Our goal is to find, among 14 crystals that contain lanthanum, a crystal with a formation energy of -0.5232 eV/atom, to within 0.1000 eV/atom. The formation energy is calculated with r2SCAN in the unnamed plane-wave code, one candidate at a time.

Earlier calculations give us the volume per atom of every candidate, as listed here:

| candidate | volume per atom (Å³) |
|---|---|
| La2Sn (P6_3/mmc) | 32.2 |
| La3ScO (Pm-3m) | 26.9 |
| LaNi2Ge2 (I4/mmm) | 17.3 |
| KLaSn2O6 (Pmm2) | 13.4 |
| La2YH6F3 (R-3m) | 16.3 |
| SrLaCuO4 (I4mm) | 13.1 |
| BaLaNi2O6 (P4/mmm) | 11.4 |
| La2GaNiSb4 (P-4m2) | 25.5 |
| BaLaTi2O6 (Fm-3m) | 12.4 |
| SrLa4PbO8 (Amm2) | 17.7 |
| LaRh3B2 (P6/mmm) | 13.7 |
| Ca3La3Pb2 (R-3m) | 32.6 |
| LaNbSe4 (I4_1/a) | 28.8 |
| La2CdCu (P4/mmm) | 27.1 |

We can use a trend from earlier results: among crystals that contain lanthanum, the volume per atom and the formation energy mostly rise together. So when the formation energy should be higher, we pick a candidate whose volume per atom is larger. Our first choice is SrLa4PbO8, and we get -3.1219 eV/atom. This is below the target. The next crystal is Ca3La3Pb2, whose volume per atom of 32.6 Å³ is larger. It gives -0.4683 eV/atom. This is the one, so we stop the search here.